### Screening barium-doped crystals that contain oxygen for a given change in volume per atom

Question: which of 10 barium-doped crystals that contain oxygen has a change in volume per atom of 2.41 %, within 0.20 %? The change in volume per atom is calculated with PBEsol in VASP 6.6.1, one candidate at a time.

The table below gives the distance to the site's neighbours of every candidate. These values come from earlier calculations.

```json
[
  {"candidate": "CsRbSb2O6", "crystal structure": "Fm-3m", "defect": "Ba-doped, cell of 40 atoms", "mean distance to neighbours (Å)": 2.83},
  {"candidate": "SrNb3O6", "crystal structure": "R3m", "defect": "Ba-doped, cell of 70 atoms", "mean distance to neighbours (Å)": 2.67},
  {"candidate": "KLaO2", "crystal structure": "R-3m", "defect": "Ba-doped, cell of 28 atoms", "mean distance to neighbours (Å)": 2.63},
  {"candidate": "CsO2", "crystal structure": "I4/mmm", "defect": "Ba-doped, cell of 24 atoms", "mean distance to neighbours (Å)": 2.77},
  {"candidate": "KClO3", "crystal structure": "R3m", "defect": "Ba-doped, cell of 35 atoms", "mean distance to neighbours (Å)": 2.82},
  {"candidate": "Sr2TiNbO6", "crystal structure": "I4/m", "defect": "Ba-doped, cell of 30 atoms", "mean distance to neighbours (Å)": 2.83},
  {"candidate": "LuYO3", "crystal structure": "P3m1", "defect": "Ba-doped, +1% biaxial strain in the (0001) plane, cell of 30 atoms", "mean distance to neighbours (Å)": 2.52},
  {"candidate": "SrTiO3", "crystal structure": "I4/mcm", "defect": "Ba-doped, cell of 40 atoms", "mean distance to neighbours (Å)": 2.79},
  {"candidate": "LiLa4AuO8", "crystal structure": "Cmmm", "defect": "Ba-doped, cell of 28 atoms", "mean distance to neighbours (Å)": 2.56},
  {"candidate": "MgO2", "crystal structure": "Pa-3", "defect": "Ba-doped, cell of 48 atoms", "mean distance to neighbours (Å)": 2.53}
]
```

For barium-doped crystals that contain oxygen, earlier results indicate that the change in volume per atom is mostly smaller where the distance to the site's neighbours is larger. The search uses this to decide which candidate to try.

1. The search starts with Ba-doped SrTiO3. The result is 0.90 %.
2. That is too low. So the next candidate has a smaller distance to the site's neighbours: Ba-doped SrNb3O6, with 2.67 Å. It gives 0.36 %.
3. Ba-doped SrNb3O6 goes against the rule of thumb. Its result is further from the target. The distance to the site's neighbours alone does not decide. The search continues. Since that is too low, we pick Ba-doped LiLa4AuO8, whose distance to the site's neighbours is smaller at 2.56 Å. Its result is 2.42 %.

This is the crystal searched for. The search ends.